Finding the pressure that gives MgZnO2 (P3m1) a chosen density

We want the pressure at which MgZnO2 (P3m1) has a density of 4.9 g/cm³, within 0.1 g/cm³. To find it, runs are made with r2SCAN in VASP. Calculations can be run only at the following settings: 0, 4, 8 and 16 GPa.

The search starts at 0 GPa. The result there is 4.3 g/cm³. So far the result is too low. Given that pressure raises the density, the setting on the side indicated is 8 GPa, and it yields 4.5 g/cm³. The last step went the right way but not far enough, so the next run is at 16 GPa, further on. It gives 4.9 g/cm³. The value lies inside the tolerance, so the search finishes with three runs.